Problem: find the biaxial strain in the (110) plane at which the Fermi velocity of LaInAg2 (Heusler) reaches 6.11 ×10⁵ m/s within 0.02 ×10⁵ m/s. The Fermi velocity is calculated with PBEsol in FLEUR MaX-R8.1. Structures: relaxed with PBE prior to these calculations. Calculations are available only at the following settings: 0, +0.75, +1.5 and +2.25 %.

A first calculation at +2.25 % returns 5.80 ×10⁵ m/s. An extreme setting was used first and gave a value below the target. The search is thus confined to the settings on the opposite side, of which +1.5 % is taken next. It yields 5.96 ×10⁵ m/s.

The linear estimate based on the last two runs is +0.80 %. At +0.75 %, the nearest setting available, the result is 6.11 ×10⁵ m/s. With this result the target of 6.11 ×10⁵ m/s is reached within the tolerance, and the search stops.